# Determination of the share of Y replaced by Lu that sets the lattice parameter c of YBiO3 (P3m1)

This search looks for the share of Y replaced by Lu that gives YBiO3 (P3m1) a lattice parameter c of 5.987 Å, allowing 0.002 Å. All runs are done in SevenNet 0.13.0 with SevenNet-0. Only the settings 0, 33.3, 66.7 and 100 % are accessible to the calculations.

At 0 %, the first calculation yields 6.013 Å. The first run used the outermost setting and gave a value that is too high. Only settings on one side remain, so the next run uses 66.7 %. It gives 5.987 Å. The target is met at 66.7 %, with 5.987 Å, after two runs.